Which of 13 crystals of space group I4/mmm that contain aluminium has a formation energy of -0.1339 eV/atom, within 0.0200 eV/atom? We calculate the formation energy one candidate at a time with PBE in VASP.

Here is the mean nearest-neighbour distance of each candidate, taken from earlier calculations.

\begin{tabular}{lr}
\hline
candidate & mean nearest-neighbour distance (Å) \\
\hline
TiAl3 & 2.72 \\
Al4Ga & 2.85 \\
AlPb2 & 3.15 \\
TaNbAl2 & 2.83 \\
ZrMn4Al8 & 2.56 \\
Al2Co2Pt & 2.51 \\
TiMn4Al8 & 2.54 \\
YAl8Au4 & 2.71 \\
Al3Mo2 & 2.65 \\
Al3Cu & 2.78 \\
TiAl2Co2 & 2.53 \\
CaAl2 & 2.94 \\
HfMn4Al8 & 2.55 \\
\hline
\end{tabular}

Earlier results for crystals of space group I4/mmm that contain aluminium show that a larger mean nearest-neighbour distance mostly goes with a higher formation energy. This guides the choice.

We calculate TiMn4Al8 first and get -0.2925 eV/atom. The value is below the target. We move to a larger mean nearest-neighbour distance and try TiAl3 (2.72 Å), which gives -0.4084 eV/atom. TiAl3 goes the wrong way, against the rule of thumb. The mean nearest-neighbour distance alone does not decide the result. Since the result is too low, the next candidate has a larger mean nearest-neighbour distance: CaAl2, at 2.94 Å, giving -0.1342 eV/atom. This is the crystal we wanted. We stop here.